Search for the share of Zr replaced by Hf at which BaZr2SnO6 (Pmm2) reaches a set density

I want to find the share of Zr replaced by Hf at which BaZr2SnO6 (Pmm2) has a density of 6.1 g/cm³, within 0.1 g/cm³. For this, I run MACE-MPA-0+D3(BJ) calculations in MACE. My calculations are restricted to the settings 0, 25, 50, 75 and 100 %, so I cannot evaluate any value in between.

I start at 100 %. The result is 8.1 g/cm³. 75 % is my second choice: the first run sat at one end of the available settings and returned a value that was too high, so the remaining options all lie on one side. The run with 75 % gives 7.5 g/cm³. I estimate the target at about 17 % with a straight line through the previous two runs. Running at 25 %, the nearest setting, I obtain 6.4 g/cm³. The linear estimate from the last two runs is about 11 %. The closest setting is 0 %. It gives 5.9 g/cm³. Result of the search: no setting qualifies. The target of 6.1 g/cm³ sits between the values from 0 % and 25 %, two neighbouring settings, and both miss the tolerance. The best I have is 0 %, at 5.9 g/cm³. A straight line through both results crosses 6.1 g/cm³ at about 10 %.

The following table records each of the runs above, in the order in which they were made.

```
share replaced (%)  density (g/cm³)
100                             8.1
75                              7.5
25                              6.4
0                               5.9
```